## Screening films with (11-20) faces for a set electron affinity

Using optB88-vdW in CP2K, we calculate the electron affinity of 10 films with (11-20) faces, one at a time, until we find one at 1.995 eV within 0.060 eV. All calculations start from crystal structures relaxed with PBEsol. Earlier calculations provide the band gap of every candidate, as listed here.

\begin{tabular}{lrrr}
\hline
candidate & crystal structure & film & band gap (eV) \\
\hline
AlGa4As3P2(11-20) & R3m & 3.9 Å & 1.7 \\
Zn5SeS4(11-20) & R3m & 7.7 Å & 2.4 \\
Al2GaP3(11-20) & P3m1 & 7.7 Å & 1.4 \\
HfTeO(11-20) & P3m1 & 3.5 Å & 2.1 \\
AlInSbAs(11-20) & R3m & 8.6 Å & 0.9 \\
Ga3In2As5(11-20) & R3m & 6.2 Å & 0.3 \\
Na4HgP2(11-20) & R-3m & 12.4 Å & 0.5 \\
SnC(11-20) & wurtzite & 5.3 Å, H-capped & 3.3 \\
Al3Ga2B5N10(11-20) & – & 7 Å, Ga at the surface & 2.0 \\
AlBN2(11-20) & – & 7 Å, Al at the surface & 2.5 \\
\hline
\end{tabular}

For films with (11-20) faces, earlier results point to an opposite trend: a larger band gap mostly means a smaller electron affinity. That trend guides our choice.

We begin with HfTeO(11-20), which gives 3.878 eV. We are too high, which points to a crystal with a larger band gap. With 3.3 eV, SnC(11-20) fits, and it gives 1.995 eV. That makes this crystal the one we wanted, and the search is done.